### Finding a crystal with a chosen ionisation energy among films with (0001) faces

Calculations with HSE06 in VASP are used to find, among 16 films with (0001) faces, one whose ionisation energy is 9.2 eV within 0.2 eV. Candidates are taken one at a time. The geometries were taken from an earlier relaxation with PBEsol.

Values of the band gap for all candidates, obtained in earlier calculations, are collected in the table below.

| candidate | crystal structure | film | band gap (eV) |
|---|---|---|---|
| Li3Bi(0001) | P6_3/mmc | 4.2 Å | 1.34 |
| Na3Sb(0001) | P6_3/mmc | 18.9 Å | 1.12 |
| LaCl3(0001) | P6_3/m | 4.3 Å | 6.62 |
| Ge3N4(0001) | P6_3/m | 6.2 Å | 2.35 |
| Ge4Br(0001) | – | 13 Å, H-capped, Br at the surface | 0.84 |
| Al3InO6(0001) | – | 9 Å, In at the surface | 3.45 |
| Al2S3(0001) | R-3c | 10.9 Å | 2.20 |
| Ba9GaIn2N9(0001) | – | 8 Å, In at the surface | 1.42 |
| Sn3N4(0001) | P6_3/m | 8.6 Å | 1.05 |
| Nd2O3(0001) | P-3m1 | 6.0 Å | 4.02 |
| Ge15Sb2N18(0001) | – | 8 Å, Sb at the surface | 1.34 |
| SnO2(0001) | P3_221 | 8.3 Å | 3.35 |
| Ge15P2N18(0001) | – | 8 Å, P at the surface | 2.15 |
| Na3Bi(0001) | P6_3/mmc | 14.4 Å | 0.45 |
| Ge4Cl(0001) | – | 13 Å, H-capped, Cl at the surface | 0.86 |
| Gd2O3(0001) | P-3m1 | 17.5 Å | 5.26 |

The choice is guided by earlier results for films with (0001) faces: within that group, those with a larger band gap mostly show a higher ionisation energy. Beginning with Ge4Cl(0001), the result is 6.2 eV. The result is below the target, which points to a crystal with a larger band gap. Al3InO6(0001), whose band gap is 3.45 eV, gives 5.5 eV. The value for Al3InO6(0001) departs from the target, contrary to expectation from its band gap. Other factors play a part, and the search proceeds. Since the result falls short of the target, Gd2O3(0001) is chosen next for its larger band gap of 5.26 eV. Its value is 7.0 eV. Since the result falls short of the target, LaCl3(0001) is chosen next for its larger band gap of 6.62 eV. Its value is 9.2 eV. This is the crystal sought, as its value is close enough to 9.2 eV.